We look for the biaxial strain in the (0001) plane that gives ZnSiSbAs (R3m) a strain normal to the plane of 0.29 %, to within 0.06 %, using PBE in GPAW. We can run the calculations only at -1, -0.5, +0.5 and +1 %.

First run at +1 %: -0.58 %.

So far the value is too low, and a crystal that is stretched in a plane usually gets thinner across it. This points to -0.5 % as the next setting. It gives 0.30 %. The result falls within the tolerance, and the search ends.